Tuning the ionisation energy of GeO2 (P3_121) by thickness of a film with (0001) faces

For GeO2 (P3_121) I looked for the thickness of a film with (0001) faces that gives an ionisation energy of 8.20 eV, accepting a deviation of up to 0.01 eV. The calculations were done with PW91 in SIESTA 5.4.2. I can run the calculation at 7.7, 9.6, 11.5 and 13.4 Å and at no other setting.

At 13.4 Å the result is 8.24 eV. The first run was at the end of the setting range, and its value was too high. With only one direction left, I moved to 9.6 Å, which gave 8.15 eV. The runs at 9.6 Å and 13.4 Å bracket the target. The next run, at 11.5 Å, gives 8.20 eV. That meets the target within tolerance. I ended the search after three runs.

All runs from the steps above appear below in chronological order.

```
thickness (Å)  ionisation energy (eV)
13.4                             8.24
9.6                              8.15
11.5                             8.20
```